Matching a target surface energy within films that contain tin

This brief looks among 11 films that contain tin for one with a surface energy of 2.030 J/m², with a tolerance of 0.050 J/m². Runs use PBEsol in VASP, one candidate at a time.

Known mean nearest-neighbour distances from earlier calculations, one per candidate:

<table>
<tr><th>candidate</th><th>crystal structure</th><th>film</th><th>mean nearest-neighbour distance (Å)</th></tr>
<tr><td>AuPdSn8(010)</td><td>C222</td><td>11.5 Å</td><td>2.771</td></tr>
<tr><td>FeSn2(101)</td><td>I4/mcm</td><td>4.1 Å</td><td>2.529</td></tr>
<tr><td>NiCu2Sn(100)</td><td>Pmmn</td><td>4.3 Å</td><td>2.511</td></tr>
<tr><td>Tl2NiSnTe4(100)</td><td>I-42m</td><td>4.2 Å</td><td>2.752</td></tr>
<tr><td>Si2SnN4(010)</td><td>P2_1/m</td><td>7.6 Å</td><td>1.742</td></tr>
<tr><td>VCo2Sn(110)</td><td>Heusler</td><td>4.2 Å</td><td>2.339</td></tr>
<tr><td>HfSnSe4(001)</td><td>I4_1/a</td><td>6.9 Å</td><td>2.616</td></tr>
<tr><td>SnSiO4(010)</td><td>Cmmm</td><td>9.7 Å</td><td>1.849</td></tr>
<tr><td>AuSn2(001)</td><td>I4/mmm</td><td>19.4 Å</td><td>2.974</td></tr>
<tr><td>Ge4SnTe4S(11-20)</td><td>R3m</td><td>4.2 Å</td><td>2.667</td></tr>
<tr><td>HfSnO4(010)</td><td>Cmmm</td><td>10.2 Å</td><td>2.017</td></tr>
</table>

Earlier results for films that contain tin show that those with a larger mean nearest-neighbour distance mostly have a lower surface energy. I use this to guide the choice.

First, Tl2NiSnTe4(100): 0.289 J/m². Since the value falls short, I move to a smaller mean nearest-neighbour distance and choose Si2SnN4(010) (1.742 Å). The result is 2.065 J/m². The result is close enough to 2.030 J/m². I take this crystal as the answer.